Which of 11 crystals of three elements has a band gap of 3.69 eV, within 0.20 eV? The band gap was calculated for one candidate at a time with WC in GPAW.

The following table gives the previously known mean atomic mass for every candidate.

\begin{tabular}{lr}
\hline
candidate & mean atomic mass (u) \\
\hline
SnSiO4 (Cmmm) & 35.13 \\
Cd2SeS (R-3m) & 83.96 \\
Nb2CN (P-6m2) & 52.96 \\
TaAlO4 (Cmmm) & 45.32 \\
SrBrF (P4/nmm) & 62.17 \\
BNO4 (I-4) & 14.80 \\
Ga2TeSe2 (I4\_1md) & 85.00 \\
LaPd2Ge2 (I4/mmm) & 99.40 \\
ZnCO3 (R-3c) & 25.08 \\
Rb2SnBr6 (Fm-3m) & 85.45 \\
Sr2ZnN2 (I4/mmm) & 53.73 \\
\hline
\end{tabular}

Among crystals of three elements, a higher mean atomic mass has in earlier results mostly gone together with a smaller band gap, and the search makes use of this. The value obtained for Ga2TeSe2, the starting candidate, is 1.56 eV. To raise the result, a candidate with a lower mean atomic mass is needed. Sr2ZnN2, at 53.73 u, gives 0.80 eV. The result for Sr2ZnN2 does not follow the expected trend and moves away from the target. The mean atomic mass is therefore only a partial guide, and further candidates are considered. As the result falls short of the target, the search moves to a lower mean atomic mass. The next candidate, BNO4 (14.80 u), yields 6.52 eV. The last two results define a straight line. It reaches the target at a mean atomic mass of about 34.06 u. Among those left, SnSiO4 is closest, at 35.13 u, and gives 2.14 eV. Linear estimate from the last two points: target at a mean atomic mass of about 27.94 u. Closest remaining candidate: ZnCO3, at 25.08 u. Result: 3.67 eV. The result falls within the tolerance, so this crystal is the one that was looked for, and the search ends after five runs.